We want the strain along [111] under uniaxial stress at which C (diamond) has a Debye temperature of 2265 K, with a tolerance of 4 K. Each run is a PBEsol calculation in Quantum ESPRESSO. Only the following settings can be used in a run: -2.4, -1.2, 0, +1.2 and +2.4 %.

The first run, at −1.2 %, gives 2248 K.

The result is too low, and one point does not give a direction. A second run at +1.2 % gives 2212 K.

The linear estimate from the last two runs is about −2.3 %. At −2.4 %, the nearest available setting, the result is 2265 K.

The result meets the target of 2265 K within the tolerance. The search stops here.